Among 9 crystals of two elements, a crystal is sought whose minimum direct gap equals 2.61 eV to within 0.09 eV. Candidates are calculated one after the other with mBJ+SOC in VASP. Prior to these calculations, all structures were relaxed with PBEsol. For all candidates, the mean atomic mass is available beforehand. The values are as follows.

```
candidate,mean atomic mass (u)
GaSb (zinc blende),95.74
Li3P (P6_3/mmc),12.95
GaAs (zinc blende),72.32
PbSe (rock salt),143.09
AlSb (zinc blende),74.37
Ba3Si2 (P4_32_12),93.63
ZnTe (zinc blende),96.49
PbTe (rock salt),167.40
PbS (rock salt),119.63
```

The choice is guided by earlier results for crystals of two elements, in which those with a higher mean atomic mass mostly have a smaller minimum direct gap.

The first crystal calculated is PbS, with the result 0.56 eV. Since the value is too low, a candidate with a lower mean atomic mass follows, namely Li3P with 12.95 u. The calculation gives 2.84 eV. As the value exceeds the target, the next candidate is chosen with a higher mean atomic mass. This is GaAs (72.32 u), which yields 1.35 eV. The search ends here without a match. Taken together with the guiding rule, the results so far place the mean atomic mass of the wanted crystal between 12.95 u and 72.32 u, yet none of the untried candidates falls in this interval. The closest result, obtained after three runs, was that of Li3P, at 2.84 eV.